At what strain along [0001] under uniaxial stress does the band gap of SiO2 (P3_221) come to 6.521 eV, within a tolerance of 0.005 eV? This is settled by calculations at the r2SCAN+D3(BJ) level in GPAW 26.7.0. Structural relaxation had been carried out in advance with PBEsol. Calculations are, however, available only at -1.2, 0, +1.2 and +2.4 %, so the answer must be drawn from these settings alone.

The first run, at 0 %, gives 6.547 eV. As the value is above the target and the direction is not yet known, a second point is taken at +2.4 %, giving 6.475 eV. Taking the last two results to lie on a straight line gives an estimate of about +0.9 %, and the run is made at the nearest available setting, +1.2 %. It gives 6.519 eV. With the target met to within the tolerance, nothing further is required.

For reference, every run is gathered in the following table, arranged in the order in which it was made.

| strain (%) | band gap (eV) |
|---|---|
| 0 | 6.547 |
| 2.4 | 6.475 |
| 1.2 | 6.519 |